The aim is to locate the biaxial strain in the (0001) plane for which the density of Li2TaNbO6 (R3) comes to 5.400 g/cm³ within 0.020 g/cm³, using PBE in the unnamed code. The choice is restricted to 0, +1.5, +3 and +4.5 %, since those are the only settings at which runs can be made.

The search begins at +3 %, which gives 5.248 g/cm³. At this point the result is too low. We know that stretching a crystal usually lowers its density, so the search moves to 0 %, and that run gives 5.534 g/cm³. From a straight line through the last two runs, the target should be met at around +1.4 %. The closest setting is +1.5 %, and it gives 5.391 g/cm³. That falls within the tolerance, so no further runs are needed.